### Tuning the minimum direct gap of AlGa2InO6 (R3) by biaxial strain in the (0001) plane

Find the biaxial strain in the (0001) plane at which AlGa2InO6 (R3) has a minimum direct gap of 2.61 eV, within 0.01 eV. The runs use LDA in Quantum ESPRESSO. All crystal structures had first been relaxed with PBE. We may compute the crystal at -1.5, -1, -0.5 and 0 % and at no other setting.

The first run, at 0 %, gives 2.45 eV.
Since the first run sat at the end of the range and came out too low, the search can move in one direction only. Step: −1 %, giving 2.56 eV.
A linear estimate gives about −1.45 %. The nearest setting that can be run is −1.5 %. It gives 2.61 eV.
Answer: −1.5 %, which gives 2.61 eV. Three runs were needed in all.